Our task is to find, among 9 films with (001) faces, a crystal whose electron affinity is 1.68 eV, within 0.10 eV. Each candidate is calculated in turn with PBEsol+D3(BJ), using GPAW 26.7.0. The crystal structures used here had been relaxed beforehand with PBE. For each candidate, the table lists the band gap from earlier calculations.

```
candidate       crystal structure                    film  band gap (eV)
Sn(001)                   diamond        10.0 Å, H-capped            0.4
KNaTe(001)                   Pnma                  18.7 Å            1.8
CsI3(001)                    Pnma                  15.7 Å            1.9
MgO(001)                rock salt                   8.5 Å            3.6
MgSiO3(001)                  C2/c                   9.9 Å            2.8
MgZnO2(001)                     –  9 Å, Zn at the surface            1.3
Mg2ZnSnO4(001)                  –  9 Å, Sn at the surface            1.8
CaO(001)                rock salt                  19.4 Å            3.1
SnSe2(001)                  Fd-3m                   8.3 Å            0.3
```

To choose the next candidate, we use a trend seen in earlier results for films with (001) faces: where the band gap is larger, the electron affinity is mostly smaller.

1. Our first candidate, CsI3(001), has an electron affinity of 4.18 eV.
2. The value lies above the target. Moving to a larger band gap, we calculate MgO(001), whose band gap is 3.6 eV, and get 1.73 eV.

That is close enough to the target of 1.68 eV, so this crystal is our answer.